## Biaxial strain in the (100) plane as a means of setting the mean nearest-neighbour distance of InB2N3 (Cmc2_1)

The aim is to identify the biaxial strain in the (100) plane for which InB2N3 (Cmc2_1) exhibits a mean nearest-neighbour distance of 1.657 Å within 0.002 Å. The calculations employ r2SCAN as implemented in the unnamed plane-wave code. Runs could be performed exclusively at -1.5, -0.75, 0, +0.75 and +1.5 %, and no intermediate settings were considered.

An initial calculation at 0 % yields 1.666 Å. The current value is too high. As stretching a crystal usually moves its atoms apart, the appropriate next setting is -0.75 %, for which the calculation returned 1.657 Å. This value lies within the tolerance, and the search therefore ends after two runs.